**The volume per atom of crystals that contain cadmium and the choice of a candidate**

Which of 11 crystals that contain cadmium has a volume per atom of 28.05 Å³, within 0.30 Å³? The volume per atom is calculated with Stillinger-Weber in LAMMPS, one candidate at a time. The table below gives the known mean atomic mass of every candidate.

| candidate | mean atomic mass (u) |
|---|---|
| Cd3SeS2 (P31m) | 80.05 |
| Zn3Cd2Te3Se2 (R3m) | 96.17 |
| CdHg2TeSeS (Imm2) | 125.37 |
| Cd6Te3Se2S (P31m) | 103.94 |
| Zn3CdSeS3 (Amm2) | 60.46 |
| ZnCdSeS (P-4m2) | 72.21 |
| Cd2SeS (Pm) | 83.96 |
| Zn3CdSe4 (Cm) | 78.05 |
| Zn2CdSe3 (Imm2) | 80.01 |
| ZnCd4Te3Se2 (R3m) | 105.58 |
| Zn3CdHg2Se6 (Cm) | 98.63 |

The choice is guided by earlier results for crystals that contain cadmium: in these, a higher mean atomic mass mostly accompanies a larger volume per atom.

First, ZnCd4Te3Se2 is calculated, giving 30.27 Å³.

The result exceeds the target, so the search turns to a lower mean atomic mass. With Zn3Cd2Te3Se2, whose mean atomic mass is 96.17 u, the value is 28.06 Å³.

The calculation for Zn3Cd2Te3Se2 gives 28.06 Å³, which meets the target after two runs.